Using SIESTA 5.4.2 with PBEsol, we calculate the formation energy of one candidate at a time until one of the 9 crystals that contain tungsten comes within 0.1000 eV/atom of -2.2530 eV/atom.

The table below lists the mean nearest-neighbour distance of each candidate, taken from earlier calculations.

| candidate | structure | mean nearest-neighbour distance (Å) |
|---|---|---|
| HfWSiC | R3m | 2.28 |
| Ba2WO5 | Pnma | 2.10 |
| ZrW3Si7Ge | I4mm | 2.64 |
| WO3 | P-42_1m | 1.80 |
| TaRu2W | Pmmm | 2.72 |
| TiWO4 | Cmmm | 1.97 |
| HfVW2Si4 | Pmm2 | 2.55 |
| MnWAsP | P3m1 | 2.38 |
| Ta4NbWCN5 | Pm | 2.06 |

Among crystals that contain tungsten, a larger mean nearest-neighbour distance has mostly gone with a higher formation energy in earlier results. This tells us where to look first. For Ta4NbWCN5, our first candidate, the calculation gives -1.3111 eV/atom. To bring the result down, we pick a crystal with a smaller mean nearest-neighbour distance, namely WO3 at 1.80 Å. The calculation gives -2.2485 eV/atom. At -2.2485 eV/atom, WO3 meets the target of -2.2530 eV/atom, and the search ends after two runs.